Ionisation energy across sheets that contain bismuth: search for a target value

Which of 11 sheets that contain bismuth has an ionisation energy of 5.64 eV, within 0.06 eV? We calculate the ionisation energy for one candidate at a time with LDA in VASP 6.6.1. Before these calculations, we relax all crystal structures with PBE+D3(BJ).

Earlier calculations provide the following values of the band gap for the candidates.

| candidate | form | band gap (eV) |
|---|---|---|
| Bi2Te2S | single layer | 0.883 |
| CdBiClO2 | 2 layers | 2.897 |
| Bi4TeSe5 | single layer | 0.828 |
| BiSbN2F2 | 2 layers | 1.710 |
| Bi2Sb2Te3Se3 | single layer | 0.361 |
| NbBiSe2S2 | single layer | 0.246 |
| Bi2Se2S | 2 layers | 0.434 |
| BiSbTe2Se | single layer | 0.688 |
| BiSbS3 | 3 layers | 0.489 |
| Bi2TeSe2 | turned 180°, Se over Se | 0.815 |
| BiSbTe3 | 2 layers | 0.402 |

The search draws on earlier results for sheets that contain bismuth, which show that a larger band gap mostly comes with a higher ionisation energy.

First, we calculate CdBiClO2 and obtain 7.31 eV. Too high, so we turn to Bi2Te2S, whose band gap of 0.883 eV is smaller. It gives 5.60 eV. That identifies the crystal in question, which ends the search after two runs.